We are looking for a crystal with an effective hole mass of 1.4 mₑ, give or take 0.1 mₑ, among 8 crystals of space group Pm. Each candidate is calculated in turn with RPBE, using SIESTA. Before these calculations, all structures were relaxed with PBEsol.

Earlier calculations give the following values of minimum direct gap for the candidates.

\begin{tabular}{lr}
\hline
candidate & minimum direct gap (eV) \\
\hline
Al6Sb3As2P & 0.70 \\
Hf3Si2GeN8 & 2.13 \\
AlGa5P6 & 1.74 \\
Al4Ga4Sb3As5 & 0.41 \\
Zr3Si2GeN8 & 1.75 \\
ScAl2GaO6 & 3.62 \\
Sc3BN4 & 0.97 \\
Al2GaBiO6 & 2.72 \\
\hline
\end{tabular}

As a guide: in earlier results for crystals of space group Pm, a larger minimum direct gap usually came with a larger effective hole mass.

The calculation for ScAl2GaO6, the first candidate, gives 3.1 mₑ. Above target, hence a candidate with a smaller minimum direct gap: Hf3Si2GeN8, with 2.13 eV, giving 1.6 mₑ. A straight line through the last two results puts the target at a minimum direct gap of about 1.93 eV. Of those left, Zr3Si2GeN8 (1.75 eV) is nearest, and it gives 1.4 mₑ. That matches the target of 1.4 mₑ. Search closed after three runs.